## Finding the biaxial strain in the (0001) plane that gives Si3Ge (P3m1) a target volume per atom

Task: find the biaxial strain in the (0001) plane at which the volume per atom of Si3Ge (P3m1) reaches 21.960 Å³, within 0.090 Å³. Each run calculates the volume per atom with RPBE in GPAW. The available settings are -2.4, -1.2, 0, +1.2 and +2.4 %. Runs at other settings are not possible.

Run 1 at +2.4 %: 22.607 Å³. So far the value is too high. Given that stretching a crystal usually gives it more volume, +1.2 % is run next and produces 22.141 Å³.

Continuing in the same direction to −1.2 % gives 21.242 Å³. The target is bracketed by −1.2 % and +1.2 %. A run at 0 %, in between, gives 21.682 Å³. No setting meets the tolerance. 0 % and +1.2 % are neighbours whose results bracket 21.960 Å³, and the closer of the two is +1.2 % at 22.141 Å³. Linear interpolation places the target near +0.7 %.